Which of 11 crystals that contain caesium has a minimum direct gap of 4.1 eV, within 0.2 eV? Candidates are calculated one by one with LDA in GPAW. Before this step, each structure was relaxed with PBE.

Candidates with their known mean atomic mass:

```
candidate                  mean atomic mass (u)
Cs5AgSe3 (P-62m)                          112.1
CsPbCl3 (Pnma)                             89.3
CsCaF3 (cubic perovskite)                  46.0
CsBaBr3 (Pnma)                            102.0
CsPbBr3 (Pnma)                            116.0
Cs2Au2I3Cl3 (Fmm2)                        114.7
Cs2InAuI6 (Pmn2_1)                        133.9
CsRbSn2I6 (P4/mmm)                        121.7
Cs3Rb2Cl5 (P4/mmm)                         74.7
CsKPdBr4 (Pmmm)                            85.4
CsPbI3 (Pnma)                             144.2
```

For crystals that contain caesium, a higher mean atomic mass has mostly gone with a smaller minimum direct gap in earlier results. That trend steers the selection.

Starting with CsPbBr3, the minimum direct gap comes out as 2.8 eV.

Result too low. Next candidate CsBaBr3, mean atomic mass 102.0 u, lower than before. Result 4.2 eV.

Target met. This crystal ends the search after two runs.